The task is to find, among 14 crystals of four elements, one with a minimum direct gap of 1.7 eV (within 0.1 eV). Candidates are calculated one by one using PBE in Quantum ESPRESSO. For reference, the table below gives the formation energy of the candidates, taken from earlier calculations.

| candidate | formation energy (eV/atom) |
|---|---|
| Li2TaNbO6 (C2) | −2.59 |
| Sn2Pb5Se2S5 (R3m) | −0.52 |
| ZnBe3Te2S2 (R3m) | −0.58 |
| Ba3ZnP2Te (P4/mmm) | −1.12 |
| SiGe2PbO8 (C2) | −1.63 |
| Ge3PbSe2S2 (Imm2) | −0.27 |
| SrZr2PbO6 (Pmm2) | −2.85 |
| YScAlN3 (P2_1) | −1.51 |
| Ba2TiSnO6 (Fm-3m) | −2.60 |
| Mg2Cd3Te4Se (Cm) | −0.67 |
| Al2In3As4P (Cm) | −0.34 |
| AlGaCu2S4 (I-4) | −0.70 |
| CsPbIBr2 (Pmmm) | −1.28 |
| AlGaSb2N4 (Pm) | −0.08 |

The choice is guided by earlier results for crystals of four elements. There, crystals with a higher formation energy mostly had a smaller minimum direct gap.

The first candidate is Ba3ZnP2Te. Its minimum direct gap comes out at 0.7 eV.

The value falls short, so we pick SiGe2PbO8, with a lower formation energy of −1.63 eV/atom. Its result is 1.7 eV.

That fits the target of 1.7 eV. The crystal is found after two runs.